### Setting the volume per atom of Sn2TeS (P4/mmm) by means of pressure

At which pressure does the volume per atom of Sn2TeS (P4/mmm) come to 28.9 Å³, within 0.1 Å³? The search answers this with MACE-MPA-0 calculations in MACE. Calculations are available only at 0, 0.5, 1 and 2 GPa.

The first run is at 0 GPa. It gives 29.1 Å³. A result that is too high calls for a change of setting. The change is chosen because pressure lowers the volume per atom. 1 GPa is taken next. It yields 28.5 Å³. A linear estimate from the last two runs puts the target near 0.33 GPa. The closest setting that can be used is 0.5 GPa. The run there gives 28.8 Å³. The tolerance is met. The search took three runs in total.